Among 14 crystals that contain aluminium, the aim is a minimum direct gap of 0.73 eV (tolerance 0.10 eV). Candidates are calculated one by one using PBEsol+D3(BJ) in Quantum ESPRESSO. The crystal structures were relaxed beforehand with PBEsol. The mean atomic mass of each candidate is already known and listed below.

\begin{tabular}{lr}
\hline
candidate & mean atomic mass (u) \\
\hline
AlGa2InO6 (Cm) & 37.72 \\
InAlN2 (P3m1) & 42.45 \\
AlGaInN3 (P3m1) & 42.26 \\
AlBN2 (R3m) & 16.45 \\
Cs2Al2Br3Cl3 (Fmm2) & 66.58 \\
AlGaInP3 (Cm) & 50.74 \\
Al4Sb3As (I-42m) & 68.52 \\
Al3GaSbAs3 (Pmm2) & 62.15 \\
Al4As3P (Cm) & 45.46 \\
AlN (wurtzite) & 20.49 \\
Al6As5P (P3m1) & 47.29 \\
AlGaInAs3 (P3m1) & 72.72 \\
AlP (zinc blende) & 28.98 \\
CdAl2O4 (spinel) & 32.91 \\
\hline
\end{tabular}

For crystals that contain aluminium, a smaller minimum direct gap has mostly been found together with a higher mean atomic mass, and the selection relies on this.

The search begins with Al4As3P. Its calculated minimum direct gap is 1.68 eV. The value is too high. Next comes Al3GaSbAs3, with a higher mean atomic mass of 62.15 u, giving 0.78 eV. This crystal meets the target of 0.73 eV within the tolerance, so the search stops here.